Which of 12 crystals of four elements had a formation energy of -0.734 eV/atom, to within 0.070 eV/atom, was determined by calculating one candidate at a time with PBEsol in Quantum ESPRESSO 7.5.

Each candidate was listed with its mean atomic mass, which was known beforehand.

```
candidate	structure	mean atomic mass (u)
NaSr2AsCl2	P-6m2	57.34
NiPdPt6Si8	Cm	97.52
TaNbVN3	P3m1	61.14
ZnBeHg2Te4	Pmm2	123.25
TiTaNbRu3	Pmm2	104.16
InNi3AgBi	P3m1	101.29
Sc3Ga4InN8	P1	40.04
Al4GaInN6	P3m1	31.38
SrLi2Nb2O7	Cmcm	33.28
FeCoCuPd	Pmmm	71.19
GaSbAsN	R3m	70.10
AlB3SbN3	Cm	27.90
```

In earlier results for crystals of four elements, those with a higher mean atomic mass had mostly shown a higher formation energy. The candidates were selected on this basis.

First, TiTaNbRu3 was calculated, giving -0.410 eV/atom. A result that high called for a lower mean atomic mass. The next candidate, NiPdPt6Si8, with a mean atomic mass of 97.52 u, gave -0.699 eV/atom. The result matched the target of -0.734 eV/atom within the tolerance, so this crystal was the one sought.